Let's find which biaxial strain in the (0001) plane brings the volume per atom of WMoS4 (P-3m1) to 16.47 Å³, within 0.04 Å³. The calculations use PBE+D3(BJ) in GPAW. The set of possible runs is limited to -3, -2, -1 and 0 %.

We start at 0 % and get 17.33 Å³. The value so far is too high. We know that stretching a crystal usually gives it more volume, so the next setting should lie on the side that corrects this. That points to −1 %, which gives 17.04 Å³. A straight line through the last two results hits the target at roughly −3.0 %. The nearest setting to that is −3 %, which gives 16.48 Å³. That is within the tolerance, so the search ends here, after three runs.